We seek, among 12 crystals that contain carbon, a crystal whose effective electron mass is 0.89 mₑ to within 0.02 mₑ. Each candidate is calculated in turn using SCAN in GPAW 26.7.0.

From earlier calculations, the candidates have the following band gap:

\begin{tabular}{lrr}
\hline
candidate & structure & band gap (eV) \\
\hline
SnC & zinc blende & 0.934 \\
GeC & zinc blende & 1.884 \\
GeC & P6\_3mc & 2.409 \\
KCNO & R3m & 4.850 \\
GeSiC2 & R3m & 0.584 \\
SiC & wurtzite & 2.656 \\
KAsCO & R3m & 3.172 \\
SiC & zinc blende & 1.710 \\
Cs2PtC2 & P-3m1 & 1.299 \\
CaC2 & I4/mmm & 1.650 \\
GeC3O8 & C2 & 4.932 \\
CO2 & P4\_12\_12 & 7.492 \\
\hline
\end{tabular}

Earlier results for crystals that contain carbon show that those with a larger band gap mostly have a larger effective electron mass. This guides the choice of the next candidate.

For SiC (zinc blende), the first candidate, the calculation gives 0.29 mₑ. The result is below target, so a larger band gap is called for. CO2 has 7.492 eV and comes out at 0.90 mₑ. This crystal is the one sought, and the search ends.